We look for the share of Al replaced by Ga at which Al2O3 (R-3c) has a transverse speed of sound of 4.8 km/s. A deviation of up to 0.1 km/s is accepted. Each run is a PBEsol calculation with VASP. Only the settings 0, 25, 50, 75 and 100 % are available for runs.

Run 1 is at 0 % and gives 6.3 km/s. The opening run used one end of the settings. Its value is above what we want. Only the settings on one side can help now. With 25 %, the result is 5.4 km/s. A straight line through the last two points hits the target near 42 %. Running at 50 %, the closest setting, gives 4.8 km/s. That is close enough to 4.8 km/s. We stop after three runs.